Finding the right strain along [1-100] under uniaxial stress for a chosen transverse strain in WMoSe2S2 (P-6m2)

At which strain along [1-100] under uniaxial stress does the transverse strain of WMoSe2S2 (P-6m2) reach 0.089 %, within 0.020 %? Calculations with LDA in SIESTA can answer this. Runs were possible at a fixed set of settings only. These were -1, -0.5, +0.5 and +1 %.

At -1 %, the calculation gives 0.194 %.

The current value is too high. Here the physics helps, since a crystal that is stretched in one direction usually shrinks across it. The next setting is therefore -0.5 %. It gives 0.093 %. That is within the tolerance, and the search ends.